Using PBEsol in GPAW 26.7.0, we vary the biaxial strain in its plane for WMoSe4 (single layer) until its minimum direct gap comes to 1.55 eV, within 0.01 eV. The set of possible settings is limited to 0, +1, +2 and +3 %.

We start at +3 % and obtain 1.30 eV. An extreme setting was used first, and the result was too low. The remaining candidates all lie on one side of it. Next is +1 %, with a result of 1.48 eV. A linear estimate from the last two runs puts the target near +0.2 %. We run at 0 %, the closest setting available, and get 1.55 eV. This is within the tolerance, so the search ends here.